The aim is to identify, among 12 crystals that contain hafnium, one with a maximum zone-centre phonon frequency without LO shift of 329 cm⁻¹ within 10 cm⁻¹, and to this end the candidates are calculated one at a time with PBE+D3(BJ) in VASP.

Earlier calculations have already provided the mean nearest-neighbour distance for every candidate, and these values are collected below.

| candidate | structure | mean nearest-neighbour distance (Å) |
|---|---|---|
| HfTiTe4 | P-3m1 | 2.8100 |
| HfCl4 | P2/c | 2.3760 |
| ZrHfCl8 | P2 | 2.3857 |
| ZrHfSe3S | Pm | 2.6032 |
| ZrHfTe2Se2 | P2/m | 2.7409 |
| ZrHfSe3S | P3m1 | 2.6322 |
| HfPtS4 | P2/m | 2.4413 |
| HfIN | R-3m | 2.4414 |
| ZrHf2S6 | R-3 | 2.5379 |
| HfSnSe2S2 | P3m1 | 2.6085 |
| Hf2BrN2Cl | Pmm2 | 2.3020 |
| HfCdBr6 | R3 | 2.6418 |

Earlier results for crystals that contain hafnium show that those with a larger mean nearest-neighbour distance mostly have a lower maximum zone-centre phonon frequency without LO shift, and this trend guides the choice of candidates.

The first crystal calculated is ZrHfCl8, which gives 392 cm⁻¹. Because the value exceeds the target, HfIN is tried next, since its mean nearest-neighbour distance of 2.4414 Å is larger. It returns 596 cm⁻¹. The result for HfIN moved away from the target, contrary to the rule of thumb, which shows that the mean nearest-neighbour distance is not all that counts. The search nevertheless continues. With the value too high, the next choice is ZrHfTe2Se2, which has a larger mean nearest-neighbour distance of 2.7409 Å and gives 223 cm⁻¹. A linear estimate based on the last two results suggests a mean nearest-neighbour distance of about 2.6558 Å. Of the remaining crystals, HfCdBr6 (2.6418 Å) lies nearest to this, and its result is 196 cm⁻¹. The outcome for HfCdBr6 goes against the rule of thumb, since it lies further from the target, and so the mean nearest-neighbour distance cannot be all that matters. The search carries on. Because the value is below the target, ZrHf2S6 is tried next, since its mean nearest-neighbour distance of 2.5379 Å is smaller. It returns 330 cm⁻¹. This is accordingly the crystal that the search set out to find.